# The mean nearest-neighbour distance of AuSb2 (Pa-3) as a function of pressure, and where it meets the target

We want to find the pressure at which AuSb2 (Pa-3) has a mean nearest-neighbour distance of 2.789 Å, within 0.004 Å. The runs are done with PBE, using GPAW. It is worth stating the constraint explicitly: the only settings available for runs are 0, 2, 4 and 8 GPa.

The first calculation is done at 4 GPa. It gives 2.767 Å.
The value so far is too low. Since pressure usually brings the atoms closer together, the next setting should lie on the side this indicates, and so we take 0 GPa, which gives 2.814 Å.
A straight line through the last two runs reaches the target at about 2.1 GPa. The nearest available setting is 2 GPa, and it gives 2.789 Å.
The result is close enough to the target of 2.789 Å, and no further runs are needed.

In order of execution, the runs discussed so far are summarised below.

```
pressure (GPa)  mean nearest-neighbour distance (Å)
4                                             2.767
0                                             2.814
2                                             2.789
```